We search for the strain along [010] under uniaxial stress that sets the mean nearest-neighbour distance of BaCaCd4Sb4 (P2/m) to 3.011 Å within 0.001 Å. Each run uses PET-OMat-S in UPET 0.3.1. Calculations are available only at 0, +1.5, +3 and +4.5 %.

Our first run uses +3 % and returns 3.022 Å. The current result is too high. It is known that stretching a crystal usually moves its atoms apart. This points to 0 %, which yields 3.011 Å. The target, 3.011 Å, is thus met within the tolerance. In total the search took two runs.